Finding the share of Ga replaced by Al at which GaN (wurtzite) reaches a target density

To locate the share of Ga replaced by Al at which GaN (wurtzite) attains a density of 3.88 g/cm³ within 0.10 g/cm³, we performed PBE calculations in VASP 6.6.1 at several settings. Runs are available at 0, 12.5, 62.5, 75 and 100 % and at no other setting.

A first calculation at 100 % gives a value of 3.20 g/cm³. With the first run placed at the outermost setting and its result below the target, every remaining candidate lies on one side. The next step is 62.5 %, and it gives 4.28 g/cm³. From a straight line through the last two points, the target should lie at about 76 %. The closest setting that can be used is 75 %, which yields 3.93 g/cm³. With this value inside the tolerance, the search is complete after three runs.